The task is to locate the biaxial strain in the (111) plane at which CaTi4Cu3O12 (Im-3) reaches a mean nearest-neighbour distance of 2.0054 Å, with a tolerance of 0.0020 Å. Calculations were done with PET-OMat-S in UPET. Runs are available only at -1.5, -0.75, 0, +0.75 and +1.5 %.

Run 1 was made at -1.5 % and gave 1.9883 Å.
The value so far is too low. Since stretching a crystal usually moves its atoms apart, the next run moves to -0.75 %, which gives 1.9993 Å.
The next setting comes from a straight line through the last two runs, which hits the target at roughly -0.33 %. Nearest available is 0 %, with 2.0092 Å.
Result of the search: no setting found. The target, 2.0054 Å, falls between the values for the neighbouring settings -0.75 % and 0 %, and neither is close enough. 0 % is nearer, at 2.0092 Å. Interpolating linearly, the target would be reached at about -0.29 %.